### A search over strain along [010] under uniaxial stress for a chosen uniaxial stress of Zr6CN5 (C2/m)

For Zr6CN5 (C2/m), the question was at which strain along [010] under uniaxial stress its uniaxial stress would equal −7.9 GPa, to within 0.8 GPa. Runs with PBEsol in VASP were made to answer it. Only the settings -2, -1, +1 and +2 % were available for the runs.

The first value obtained, at +1 %, was 3.9 GPa. The result up to this point had been too high. As more stretching needs more tensile stress, −1 % lay on the side that should correct this, and it gave −4.0 GPa. A straight line through the last two runs reached the target at about −2.0 %. The nearest available setting was −2 %, which gave −8.2 GPa. Since this fell within the tolerance, the search stopped after three runs.